## Searching crystals that contain selenium for a chosen minimum direct gap

Which of 11 crystals that contain selenium has a minimum direct gap of 0.197 eV, within 0.040 eV? The minimum direct gap is calculated with LDA (VWN) in FLEUR MaX-R8.1, one candidate at a time. Before these calculations, the structures had been relaxed with r2SCAN+rVV10. The mean atomic mass is already known for every candidate:

```
candidate,mean atomic mass (u)
Pb2SeS (P4/nmm),131.4
Ge4Se3S (Pm),69.9
Pb2TeSe (Pmn2_1),155.2
SnPbSeS (Amm2),109.2
CdPbSeS (R3m),107.7
PbSe (rock salt),143.1
GeBi2Se4 (R3m),115.2
GeSnTeSe (Pm),99.5
W2TeSe3 (P3m1),122.0
SnSe2 (CdI2 type),92.2
Ge3SnTeSe3 (Pm),87.6
```

The search relies on a trend seen in earlier results for crystals that contain selenium. Those with a higher mean atomic mass mostly have a smaller minimum direct gap.

First comes Ge3SnTeSe3, with a minimum direct gap of 0.591 eV.

The value lies above the target, so the next candidate needs a higher mean atomic mass. GeBi2Se4, with 115.2 u, gives 0.443 eV.

The result is above the target. A crystal with a higher mean atomic mass is next, Pb2SeS at 131.4 u, and it gives 0.211 eV.

With 0.211 eV, Pb2SeS meets the target. In total, three runs were made.